Which of 9 crystals of space group P3m1 has a volume per atom of 32.740 Å³, within 0.500 Å³? We calculate the volume per atom one candidate at a time with LDA in CP2K. The known mean atomic mass of every candidate appears in the following table.

| candidate | mean atomic mass (u) |
|---|---|
| InAlSb2 | 96 |
| ScGeSb3Te7 | 115 |
| AlInB2N4 | 27 |
| GeSn2C | 81 |
| Zn2GeTe3 | 98 |
| AlGePbH | 77 |
| MgPbS2 | 74 |
| GaB2Sb3 | 76 |
| CdSiBi2 | 140 |

We choose candidates using a trend from earlier results for crystals of space group P3m1: where the mean atomic mass is higher, the volume per atom is mostly larger. Our first calculation, for GeSn2C, yields 20.762 Å³. The value falls short, and CdSiBi2 (mean atomic mass 140 u, which is higher) comes next, giving 32.553 Å³. The search therefore ends with this crystal as the one we are looking for.